## How the strain along [001] under uniaxial stress can be chosen to give MnIrSb (half-Heusler) a set density

Using MACE-MPA-0 in MACE, we search for the strain along [001] under uniaxial stress at which the density of MnIrSb (half-Heusler) equals 10.749 g/cm³ to within 0.007 g/cm³. Here the choice is limited: a run can be performed at -2.4, -1.2, 0, +1.2 and +2.4 %, and at no other setting.

The search opens with a run at 0 %, which gives 10.735 g/cm³. To correct a value that is too low, we use the fact that stretching a crystal usually lowers its density. It points to −1.2 % as the next setting, for which we find 10.770 g/cm³. Between the neighbouring settings −1.2 % and 0 % the result passes through the target of 10.749 g/cm³, but neither of them lands within the tolerance. The best we can offer is 0 %, at 10.735 g/cm³. A straight line through the two results suggests that the target corresponds to roughly −0.5 %.